This search determines the share of Se replaced by Te that gives Zn3HgSe4 (Cm) a mean nearest-neighbour distance of 2.5485 Å within 0.0090 Å. Each run is a PBEsol calculation in VASP. The available settings are limited to 0, 25, 50, 75 and 100 %.

The first run, at 0 %, gives 2.4682 Å. Starting from an extreme setting gave a value that is too low. That leaves settings on one side only, and the next run, with 50 %, gives 2.5466 Å. The result lies close enough to the target of 2.5485 Å, so no further run is needed.